### Finding the pressure that gives MoN2 (P6_3/mmc) the wanted mean nearest-neighbour distance

For MoN2 (P6_3/mmc), we search for the pressure that gives a mean nearest-neighbour distance of 1.599 Å within 0.001 Å, calculating each setting with r2SCAN in VASP 6.6.1. Keep in mind that calculations are available only at 0, 5, 10, 15 and 20 GPa, so the answer has to be one of these settings.

The first run, at 0 GPa, gives 1.618 Å. So far the result is too high. Recall that pressure usually brings the atoms closer together. Following that, we try 10 GPa next and obtain 1.605 Å. Drawing a straight line through the last two results, we expect the target at about 14.6 GPa. The nearest setting we can use is 15 GPa, and it gives 1.599 Å. This meets the target of 1.599 Å within the tolerance, so no further runs are needed.